Here's a search through 14 crystals of space group P-43m that contain nitrogen for a volume per atom of 24.9 Å³ (tolerance 0.6 Å³). Each volume per atom is an LAK calculation in VASP 6.6.1, done one candidate at a time.

These are the candidates, along with their mean atomic mass, which is already known:

| candidate | mean atomic mass (u) |
|---|---|
| Al3AsN4 | 26 |
| Sc3AlN4 | 27 |
| In4P3N | 71 |
| Ga4Sb3N | 82 |
| In4Sb3N | 105 |
| GaIn3N4 | 59 |
| In4As3N | 87 |
| ScAl3N4 | 23 |
| TiAl3N4 | 23 |
| Al3SbN4 | 32 |
| GaAl3N4 | 26 |
| Ga3AlN4 | 37 |
| AlIn3N4 | 53 |
| Al3BN4 | 18 |

Earlier results for crystals of space group P-43m that contain nitrogen show that a higher mean atomic mass mostly goes with a larger volume per atom, so that's a useful guide for picking the next candidate.

1. I started with Ga3AlN4, which gives 11.4 Å³.
2. Too low. Moving to a higher mean atomic mass, the next candidate is In4As3N (87 u), which gives 25.9 Å³.
3. A straight-line fit to the last two points suggests a mean atomic mass of about 84 u. That makes Ga4Sb3N (82 u) the best remaining pick, and it comes out at 25.0 Å³.

This one meets the target of 24.9 Å³, so the search ends here after three runs.